This search looks for the share of O replaced by N that brings the lattice parameter a of ZnSnO2 (Pm) to 3.511 Å, within 0.010 Å, using MACE-MPA-0 in MACE. The settings open to us are limited to 0, 6.25, 12.5 and 25 %.

A first calculation at 6.25 % yields 3.488 Å. This falls short, and the right direction is not yet known. A second run at 12.5 % gives 3.470 Å.

The last change moved away from the target, so 0 %, on the other side, is next and gives 3.541 Å. Search ends without a match. 3.511 Å lies between the results of the neighbours 0 % and 6.25 %, yet both miss the tolerance. 6.25 % comes closest at 3.488 Å, and linear interpolation puts the target near 3.5 %.

Runs described so far, listed in the order made:

| share replaced (%) | a (Å) |
|---|---|
| 6.25 | 3.488 |
| 12.5 | 3.470 |
| 0 | 3.541 |